Finding a wanted minimum direct gap among crystals of four elements

Among 9 crystals of four elements, I searched for one with a minimum direct gap of 1.29 eV, within 0.10 eV. The calculations used HSE06 in the unnamed plane-wave code, one candidate per run. The structures were not relaxed with the method used here. That step was done with PBE. Below is the mean atomic mass of each candidate, known before the search.

```
candidate   structure  mean atomic mass (u)
PtSnSe2S2        Imm2                 89.31
HfTi2Pb3O9       P4mm                 69.32
LaAl2BiO6         R32                 49.78
LuAgSO          I-4m2                 82.72
ScAgSO          I-4m2                 50.22
YScSi2O7           C2                 27.46
ZrTiPb2O6        I4/m                 64.95
LiLaTiO4       P4/nmm                 36.82
BaCaHf2O6      P4/mmm                 63.04
```

Earlier results tell us something about crystals of four elements. When the mean atomic mass is higher, the minimum direct gap is mostly smaller. I relied on that.

HfTi2Pb3O9 came first. Its minimum direct gap is 3.87 eV.

The result is above the target. I moved to a crystal with a higher mean atomic mass, PtSnSe2S2 with 89.31 u. It comes out at 1.36 eV.

That matches the target of 1.29 eV. The search ends with this crystal, after two runs.